To settle which share of Ge replaced by C yields a longitudinal speed of sound of 6.731 km/s for Ge (diamond), within 0.500 km/s, a series of PET-OMAD-S calculations was run in UPET 0.3.1. Runs are available at 0, 37.5, 50, 87.5 and 100 % and at no other settings.

At 50 %, the opening run comes out at 7.869 km/s. Too high, then. With just one result there is no telling which way to turn, so the search tries 87.5 % next and obtains 12.537 km/s. A straight line through the last two runs reaches the target at about 41 %. The nearest available setting is 37.5 %, which gives 6.560 km/s. This result is close enough to the target of 6.731 km/s, and the search stops.